**A worked example: biaxial strain in the (111) plane and the maximum zone-centre phonon frequency without LO shift of InAs (rock salt)**

The task is to find the biaxial strain in the (111) plane at which InAs (rock salt) has a maximum zone-centre phonon frequency without LO shift of 108.2 cm⁻¹. A result within 0.6 cm⁻¹ counts. We use r2SCAN in VASP. Runs are possible at -0.8, 0, +0.8 and +1.6 %, and at no other setting.

Our starting point is 0 %. There the value is 114.2 cm⁻¹. We are too high, and one point says nothing about the slope. Next we run at -0.8 %, and get 119.1 cm⁻¹. A linear estimate gives about +0.98 %. We pick +0.8 %, the closest available setting. The run gives 111.3 cm⁻¹. From a straight line through the last two results, we expect the target near +1.44 %. The nearest setting on offer is +1.6 %. There we get 107.9 cm⁻¹. That is within the tolerance, so the search ends.